Calculations with rigid-ion Morse in LAMMPS are used to find the strain along [001] under uniaxial stress at which BaZrO3 (cubic perovskite) has a mean nearest-neighbour distance of 2.254 Å, within 0.001 Å. Runs are possible only at the following settings: -2, -1, 0, +1 and +2 %.

The first run, at 0 %, gives 2.272 Å. Because stretching a crystal usually moves its atoms apart, and the value so far is too high, the search was moved to -1 %. A value of 2.263 Å was found. A linear estimate from the last two runs places the target at about -2.0 %. The run is made at -2 %, the nearest available setting, and gives 2.254 Å. This meets the target: at -2 %, a value of 2.254 Å is obtained.